Finding a target elastic constant C44 among crystals that contain boron

We search 13 crystals that contain boron for an elastic constant C44 of 81 GPa within 5 GPa, running PBE in the unnamed plane-wave code on one candidate after another. For each candidate, the mean nearest-neighbour distance is known from earlier calculations and appears in the following table.

| candidate | structure | mean nearest-neighbour distance (Å) |
|---|---|---|
| B2Te5 | I4/m | 2.3990 |
| GaBSbAs | P3m1 | 2.3358 |
| Al2B2AsPN2 | P3m1 | 1.7901 |
| CaB6 | Pm-3m | 1.8706 |
| Zr3NbB8 | P6/mmm | 2.0472 |
| Al3BAs4 | P-43m | 2.2823 |
| AlBO3 | R-3c | 1.4982 |
| B4P3N | R3m | 1.8230 |
| ScBS3 | R-3c | 1.9788 |
| Sr3BAsO3 | P6_3/mmc | 2.0728 |
| MgB2 | P6/mmm | 2.0177 |
| VMnB2O6 | R-3 | 1.5204 |
| InBSb2 | P-4m2 | 2.4979 |

Within crystals that contain boron, a larger mean nearest-neighbour distance mostly means a lower elastic constant C44, as earlier results show. This trend steers the selection.

The first candidate is Sr3BAsO3, with an elastic constant C44 of 31 GPa. To raise the value, we pick a crystal with a smaller mean nearest-neighbour distance, B4P3N at 1.8230 Å. It gives 145 GPa. A linear estimate places the target at about 1.9632 Å in mean nearest-neighbour distance, so we run ScBS3, whose mean nearest-neighbour distance of 1.9788 Å is nearest. The result is 33 GPa. The straight line through the two latest results hits the target near a mean nearest-neighbour distance of 1.9120 Å. CaB6, at 1.8706 Å, is the nearest remaining choice and returns 41 GPa. The search ends without a match. The results so far and the search rule put the wanted crystal at a mean nearest-neighbour distance between 1.8230 Å and 1.8706 Å, but no untried candidate falls in that range. The closest result belongs to CaB6, at 41 GPa.